This section finds the biaxial strain in the (001) plane at which the minimum direct gap of HfGeO4 (I4_1/a) comes to 4.341 eV, within 0.050 eV, using calculations with PBEsol in GPAW. Calculations are available only at -3, -1.5, 0, +1.5 and +3 %.

A first run at -3 % yields 4.699 eV.

At the first setting, which lies at the edge of the range, the value was too high. The search continues on the only side left, with 0 %, and the result is 4.334 eV.

The result is within the tolerance, and with that the search is complete after two runs.